Goal: find the strain along [100] under uniaxial stress that brings the minimum direct gap of Sr2PbO4 (Pbam) to 1.650 eV within 0.005 eV, using PBEsol calculations in GPAW. My runs are limited to -1.5, -0.75, 0, +0.75 and +1.5 %.

My first setting was 0 %, which gives 1.698 eV.

That is too high, and one run does not tell me which direction to go, so I tried +1.5 % next. It gives 1.651 eV. The result is within tolerance of the target, so no further runs are needed. Total: two runs.